Matching a set value of mean nearest-neighbour distance in a screen of crystals that contain aluminium

The search concerned 13 crystals that contain aluminium. A mean nearest-neighbour distance of 2.45 Å, with a tolerance of 0.04 Å, was to be found, and the candidates were calculated one at a time at the PBEsol level with GPAW. For all candidates, the mean atomic mass was known beforehand. The values are given below.

| candidate | mean atomic mass (u) |
|---|---|
| AlGaIn2Sb4 (Pmm2) | 102 |
| Zr3Al2W3C4 (P3m1) | 77 |
| ZnAl4CdO8 (F-43m) | 30 |
| Ba3Al2Si2 (Immm) | 75 |
| Al6CoCu2 (P-3m1) | 39 |
| CaAl2S4 (spinel) | 32 |
| Al5RuW2 (P4/mmm) | 75 |
| AlB2N3 (Cm) | 15 |
| LaAl2BiO6 (R32) | 50 |
| Ti2AlC (P6_3/mmc) | 34 |
| AlBN2 (P3m1) | 16 |
| TiAl2Cu (P3m1) | 41 |
| Al2AsP (P-4m2) | 40 |

Earlier results for crystals that contain aluminium show that those with a higher mean atomic mass mostly have a larger mean nearest-neighbour distance. This is used to guide the choice of candidates. The search was started with Ti2AlC. Its mean nearest-neighbour distance was found to be 2.29 Å. The value falls short of the target. Accordingly, TiAl2Cu, whose mean atomic mass is higher at 41 u, was calculated next and yielded 2.66 Å. A linear estimate from the last two results placed the target at a mean atomic mass of about 37 u. The nearest candidate left was Al6CoCu2 (39 u), which gave 2.43 Å. This crystal is therefore the one that was sought, and the search is ended.